## Finding the strain along [11-20] under uniaxial stress at which Co2NiRuSi8 (R3m) reaches a target volume per atom

Using VASP with PBEsol, we search for the strain along [11-20] under uniaxial stress that gives Co2NiRuSi8 (R3m) a volume per atom of 13.089 Å³, accepting any result within 0.007 Å³ of this value. Within the present set of calculations, the setting can take only the values -4.5, -3, -1.5 and 0 %, and values in between are not accessible.

A first calculation at 0 % gives a value of 13.143 Å³. As the current result is too high and stretching a crystal usually gives it more volume, the search continues on the side this indicates, with -3 %. That run gives 13.041 Å³. From a straight line through the last two points, the target should lie at about -1.6 %. The closest setting that can be used is -1.5 %, which yields 13.091 Å³. This lies within the tolerance around the target of 13.089 Å³, so the search ends here after three runs.

For reference, all runs are summarized below in the order in which they were made.

```
strain (%)  volume per atom (Å³)
0                         13.143
-3                        13.041
-1.5                      13.091
```